Which of 11 crystals of space group Pm has a density of 8.5 g/cm³, within 0.3 g/cm³? To answer this, the density is calculated for one candidate at a time with PBEsol in the unnamed plane-wave code. Known values of the mean atomic mass for all candidates appear in the table below.

| candidate | mean atomic mass (u) |
|---|---|
| Ni4Ir4Si5Ge3 | 85.12 |
| Li4Hg2SiGeO8 | 41.10 |
| Sc3Al5N8 | 23.86 |
| HfTi3Si4 | 54.30 |
| Nb2Cr3Mo3N8 | 46.36 |
| NiPd2PtSi4 | 72.37 |
| Al2Ga4SbN5 | 43.72 |
| Al5B3N8 | 17.46 |
| Al2Ga4In2As5N3 | 61.20 |
| Ni4Pt4Ge3Sn5 | 114.16 |
| PtPb3Te2Se2 | 153.73 |

Previous results show a trend within crystals of space group Pm: a higher mean atomic mass mostly goes with a higher density. The search uses this to choose.

The search starts with Nb2Cr3Mo3N8, whose density is found to be 8.1 g/cm³.

Too low a result leads to HfTi3Si4, a candidate with a higher mean atomic mass (54.30 u). The calculation gives 6.0 g/cm³.

Contrary to the rule of thumb, HfTi3Si4 gives a value further from the target, which shows that the mean atomic mass is not the only factor. Further candidates are calculated. A higher mean atomic mass is needed after this low result, and Ni4Ir4Si5Ge3, at 85.12 u, is calculated next, giving 10.4 g/cm³.

A linear estimate puts the target at a mean atomic mass of about 71.81 u. Of the remaining crystals, NiPd2PtSi4 is nearest, at 72.37 u, and it yields 8.6 g/cm³.

Since its value falls within the tolerance, this crystal is the one sought.